The aim is a volume per atom of 15.8 Å³ for La2HfPbO6 (R-3), within 0.1 Å³, and the setting to vary is the pressure. Each run is an r2SCAN calculation in VASP. The runs I have available cover 0, 1.5, 3 and 6 GPa and nothing in between.

At 0 GPa I obtain 16.1 Å³. Since the value is too high and pressure lowers the volume per atom, I shift to 1.5 GPa. The result there is 15.8 Å³. That is within the tolerance, so I stop here.